### Finding a crystal of the desired minimum direct gap among crystals that contain cadmium

We looked for a crystal with a minimum direct gap of 0.512 eV, within 0.100 eV, among 8 crystals that contain cadmium. Each candidate was calculated in turn with LAK in VASP 6.6.1.

Already known for all candidates was the mean atomic mass, as shown in the following table.

```
candidate         mean atomic mass (u)
K4CdAs2 (R-3m)                    59.8
Cd4SiSnO8 (P2/m)                  51.7
Zn3CdO4 (P-4m2)                   46.6
CdPb5Te6 (C2/m)                  159.5
CdTiO3 (R-3)                      41.7
CdHg2S3 (P3m1)                   101.6
CdHg3S4 (R3m)                    105.3
Mg3CdO4 (Pm-3m)                   31.2
```

For crystals that contain cadmium, earlier work had found that the minimum direct gap tended to be smaller when the mean atomic mass was higher. This served as a guide in choosing candidates.

A first calculation, for Cd4SiSnO8, gave a minimum direct gap of 1.334 eV. As the value was above the target, K4CdAs2 was calculated next, having a higher mean atomic mass, 59.8 u. It gave 1.080 eV. Since the result was too high, the search moved to CdHg2S3, a crystal with a higher mean atomic mass of 101.6 u. Its value was 0.384 eV. The search ended without a match. Taken together with the rule that had guided it, the results indicated that the desired crystal would have its mean atomic mass between 59.8 u and 101.6 u, yet none of the candidates still untried fell within that range. The nearest value obtained was that of CdHg2S3, at 0.384 eV.